We seek the biaxial strain in its plane at which ZnCl2 (single layer) has a film height of 2.736 Å, to within 0.006 Å. The film height is calculated with PET-MAD-S 1.6 using UPET. Consider only -2, -1, 0, +1 and +2 %, since runs at any other setting are not possible here.

Start with -1 %. The result is 2.751 Å.

The value is above the target, and a single point gives no direction. We therefore try -2 %, which gives 2.780 Å.

The value moved away from the target, so we turn to 0 % on the other side. The result is 2.723 Å.

Result. Between -1 % and 0 % there is no further setting, and the target 2.736 Å lies between their results. Neither is within the tolerance. The best available choice is 0 %, which gives 2.723 Å. Interpolating linearly, the target corresponds to about -0.5 %.